# Finding the biaxial strain in the (0001) plane that gives MoP (NiAs type) a chosen volume per atom

At which biaxial strain in the (0001) plane does the volume per atom of MoP (NiAs type) reach 14.357 Å³, within 0.030 Å³? Calculations with LDA in CP2K 2026.2 answer this. The search is limited to the settings 0, +1, +2 and +3 %, since runs are possible there and nowhere else.

A first run at 0 % gives 13.972 Å³. The current result is too low, and stretching a crystal usually gives it more volume. The search therefore continues with +1 %, which gives 14.167 Å³.

A linear estimate from the last two runs points to about +2.0 %. The closest setting on offer is +2 %. It gives 14.355 Å³. At +2 % the 14.357 Å³ target is reached, with 14.355 Å³. That took three runs.